# Selection of a crystal by minimum direct gap from crystals that contain nickel

The target was a minimum direct gap of 1.390 eV, within 0.020 eV, among 9 crystals that contain nickel. Each candidate was calculated separately with rSCAN in GPAW.

The candidates and their known values of mean atomic mass were as follows.

| candidate | mean atomic mass (u) |
|---|---|
| LuNiBi | 147.55 |
| ScNiBi | 104.21 |
| YNiBi | 118.86 |
| YNiSb | 89.79 |
| TiNiSi | 44.88 |
| TiNiGe | 59.73 |
| TiNiSn | 75.09 |
| ScNiSb | 75.14 |
| HfNiGe | 103.27 |

Earlier results for crystals that contain nickel had shown that those with a higher mean atomic mass mostly had a smaller minimum direct gap. This guided the choice of candidates.

YNiBi was calculated first and gave 0.979 eV. This was too low, so a crystal with a lower mean atomic mass came next: ScNiSb, with 75.14 u. It gave 1.382 eV. This crystal was the one sought, and no further candidates were examined.